Search among crystals of space group P1 for a given band gap

The 15 crystals of space group P1 considered here are calculated one at a time with PBE in GPAW 26.7.0, until one gives a band gap of 2.836 eV within 0.100 eV.

The candidates and their known mean atomic masses are listed here.

```
candidate	mean atomic mass (u)
MgZn3Ge2Sn2N8	44.7
AlIn5AsP5	69.2
TiSi2GeN4O2	26.5
SiGeSnO6	35.0
SiGe	50.4
HfSi2GeN4O2	39.5
Mg4Si3GeN8	22.9
SiGe3N4O2	33.4
SiGeSn2O8	38.8
CsSrBr3	92.0
ZrSi2GeN4O2	30.8
Si10GeSn8C	65.8
Al7Sb2As2P3	48.2
GeSnTeSe	99.5
Na3LiFe4Se8	58.2
```

Earlier results for crystals of space group P1 show that those with a higher mean atomic mass mostly have a smaller band gap. This guides the choice of candidate.

SiGe3N4O2 is taken first. Its band gap is 3.123 eV.

The result exceeds the target. The next candidate is therefore SiGeSn2O8, whose mean atomic mass is higher at 38.8 u, and it yields 2.611 eV.

A linear estimate from the last two results places the target near a mean atomic mass of 36.4 u. The closest remaining candidate is SiGeSnO6, at 35.0 u, which yields 2.873 eV.

As the value meets the target of 2.836 eV within the tolerance, the search ends with this crystal.